Aim: find which of 9 crystals of space group I-42m has a formation energy of -3.35 eV/atom, within 0.09 eV/atom. The formation energy is calculated with r2SCAN in VASP, one candidate at a time. For each candidate, earlier calculations provide the mean nearest-neighbour distance. These values are listed below.

```
candidate	mean nearest-neighbour distance (Å)
ScTi2AuO6	2.040
ScTi2AgO6	2.034
KYNb2O6	2.125
InAgSn2O6	2.115
LaLuTi2O6	2.076
SrHfAl2O6	1.975
ScTi2CuO6	2.005
ZrZnCu2Se4	2.447
ZrHf2SnSe8	2.617
```

The choice uses a trend seen before in crystals of space group I-42m. Crystals of this kind with a larger mean nearest-neighbour distance mostly have a higher formation energy.

1. ZrZnCu2Se4 is calculated first. The formation energy is -0.77 eV/atom.
2. Too high. So the next candidate has a smaller mean nearest-neighbour distance. This is SrHfAl2O6, at 1.975 Å. Result: -3.36 eV/atom.

It meets the target of -3.35 eV/atom within the tolerance. The search stops after two runs.